We want to find the strain along [1-100] under uniaxial stress that brings the transverse strain of NiO (R-3m) to -0.703 %, with a tolerance of 0.080 %, using PBEsol calculations in the unnamed plane-wave code. We are restricted to the settings -2, -1, +1 and +2 %, and no other runs can be performed.

The first run, at -2 %, gives 0.761 %. So far the value is too high. Since a crystal that is stretched in one direction usually shrinks across it, the next setting should lie on the side that corrects this, and we therefore try -1 %, which gives 0.379 %. The straight line through the two latest runs meets the target at about +1.8 %. Taking the nearest available setting, +2 %, we find -0.747 %. The result lies within the tolerance, and the search for -0.703 % is complete after three runs.

The runs discussed so far are gathered here, listed in the order in which they were performed.

<table>
<tr><th>strain (%)</th><th>transverse strain (%)</th></tr>
<tr><td>-2</td><td>0.761</td></tr>
<tr><td>-1</td><td>0.379</td></tr>
<tr><td>2</td><td>-0.747</td></tr>
</table>